Tuning the mean nearest-neighbour distance of In2CdSe4 (I-4) by share of Se replaced by S

The share of Se replaced by S that brings the mean nearest-neighbour distance of In2CdSe4 (I-4) to 2.5346 Å ± 0.0070 Å is sought, using MACE-MPA-0+D3(BJ) in MACE 0.3.16. Permitted settings for the runs are 0, 25, 50, 75 and 100 %. Intermediate values are not available.

At 0 %, the result is 2.6254 Å.

The first run already used a setting at the end of the range, and its value came out too high. That leaves only the settings on one side of it, so the next run uses 50 %. It gives 2.5356 Å. The target is met within the tolerance, which ends the search.